## Screening crystals that contain samarium by maximum atomic spin moment

Among 8 crystals that contain samarium, we look for one with a maximum atomic spin moment of 5.37 μB ± 0.02 μB. Candidates are calculated one by one with LDA in FLEUR MaX-R8.1. Before these calculations, the structures were relaxed with PBEsol. Each candidate's density of states near the Fermi level is already available from earlier calculations, as shown here.

| candidate | structure | DOS within 0.2 eV of the Fermi level (states/eV per atom) |
|---|---|---|
| SmS | rock salt | 4.6 |
| SmNiO3 | cubic perovskite | 1.8 |
| SmO | rock salt | 4.0 |
| SmInRh2Bi | I4mm | 2.6 |
| SmMn2Si2 | I4/mmm | 2.5 |
| SmCuSn | P6_3mc | 3.9 |
| Sm2O3 | P-3m1 | 3.1 |
| SmRuSi | P4/nmm | 4.5 |

The choice follows a trend from earlier results for crystals that contain samarium: where the density of states near the Fermi level is higher, the maximum atomic spin moment is mostly larger as well. The first calculation, for SmNiO3, gives a maximum atomic spin moment of 5.16 μB. This is too low, so the next candidate has a higher density of states near the Fermi level: SmInRh2Bi, at 2.6 states/eV per atom. It gives 5.66 μB. The last result is above the target, so SmMn2Si2 follows, whose density of states near the Fermi level of 2.5 states/eV per atom is lower. It yields 5.38 μB. This crystal is the match, and the search concludes.